**Tuning the density of GaCuSiO4 (Cc) by biaxial strain in the (001) plane**

For GaCuSiO4 (Cc), we look for the biaxial strain in the (001) plane that gives a density of 4.50 g/cm³ within 0.01 g/cm³, using PBE calculations in the unnamed code. The setup permits runs at -1, -0.5, 0, +0.5 and +1 %. No intermediate or further settings enter the calculation.

The first run, at 0 %, gives 4.52 g/cm³. So far the value is too high. We know that stretching a crystal usually lowers its density. The next run therefore uses +1 % and returns 4.46 g/cm³. From a linear estimate through the last two points, the target lies at about +0.33 %. At the nearest setting, +0.5 %, we find 4.49 g/cm³. This lies within the tolerance, and the search ends after three runs.